# Selecting one of the crystals that contain platinum by its formation energy

Calculations with rVV10 in the unnamed plane-wave code search 11 crystals that contain platinum for a formation energy of -0.4974 eV/atom, within 0.0100 eV/atom. One candidate is calculated at a time.

The table lists the candidates with their known mean atomic mass.

```
candidate    structure  mean atomic mass (u)
PtWSe2S2          P2/m                   100
TiPtS4            C2/m                    62
PtS2         CdI2 type                    86
Pt2TeSe2S         P3m1                   118
PtMo3Te2Se6         Pm                   101
Pt2TeSeS2         P3m1                   110
ZrPt3Se4S4        P2/m                    93
Pt3SnS8          P-3m1                    80
TaPtSe2S2         C2/m                   100
NbPtSe2S2         C2/m                    85
HfPtTe4           P2/m                   147
```

Among crystals that contain platinum, a higher mean atomic mass mostly goes with a higher formation energy, according to earlier results. The search made use of this. The first calculation, for PtWSe2S2, gives -0.2984 eV/atom. The result is above the target. So the next candidate has a lower mean atomic mass: Pt3SnS8, at 80 u. It gives -0.4913 eV/atom. This crystal is therefore the one sought.